## The Young's modulus of crystals that contain titanium and the search for a match

This search runs through 11 crystals that contain titanium, one calculation at a time, until one has a Young's modulus of 310.51 GPa, within 10.00 GPa. All calculations use PET-MAD-S 1.6+D3(BJ) in UPET.

The table below gives the volume per atom for each candidate, taken from earlier calculations.

```json
[
  {"candidate": "TiSi4C5", "structure": "R3m", "volume per atom (Å³)": 10.760},
  {"candidate": "Hf2TiSi3C6", "structure": "Cm", "volume per atom (Å³)": 12.465},
  {"candidate": "ZrTiS6", "structure": "Pm", "volume per atom (Å³)": 19.637},
  {"candidate": "HfTiS4", "structure": "I-4", "volume per atom (Å³)": 26.195},
  {"candidate": "TiO2", "structure": "Pa-3", "volume per atom (Å³)": 9.469},
  {"candidate": "Na2TiMoO6", "structure": "R3", "volume per atom (Å³)": 11.108},
  {"candidate": "ZrHfTiS6", "structure": "R3", "volume per atom (Å³)": 21.295},
  {"candidate": "BaTiO3", "structure": "cubic perovskite", "volume per atom (Å³)": 12.615},
  {"candidate": "TiPtSe2S2", "structure": "Cm", "volume per atom (Å³)": 20.376},
  {"candidate": "NaLiTiMoO6", "structure": "R3", "volume per atom (Å³)": 10.700},
  {"candidate": "LiTiAlPd", "structure": "F-43m", "volume per atom (Å³)": 14.139}
]
```

In earlier results for crystals that contain titanium, the volume per atom and the Young's modulus have mostly moved in opposite directions, so that a larger volume per atom meant a lower Young's modulus. The search follows this trend.

The first candidate is BaTiO3, whose Young's modulus comes out at 287.23 GPa.

The last result lies below the target, which calls for a smaller volume per atom. The candidate Na2TiMoO6, at 11.108 Å³, yields 71.94 GPa.

Contrary to what the volume per atom suggested, Na2TiMoO6 takes the result further from the target. The rule of thumb has its limits, and we carry on. Since the value falls short, the search moves to TiO2, whose volume per atom of 9.469 Å³ is smaller. It gives 307.17 GPa.

The target of 310.51 GPa has now been reached closely enough, and this crystal ends the search after three runs.